### Adjustment of share of In replaced by Ga to reach the required lattice parameter b of InSe (P-6m2)

The objective was a lattice parameter b of 3.8185 Å (tolerance 0.0100 Å) for InSe (P-6m2), adjusted through the share of In replaced by Ga. Runs were done in VASP with rev-vdW-DF2. The calculations could be set up at 0, 12.5, 50, 87.5 and 100 % and at no other settings.

A first calculation at 50 % returned 3.9080 Å. This was too high. With only one run, the direction was not yet known, so a second run was made at 87.5 %. It gave 3.8244 Å. That value lay within the tolerance, and the search was closed.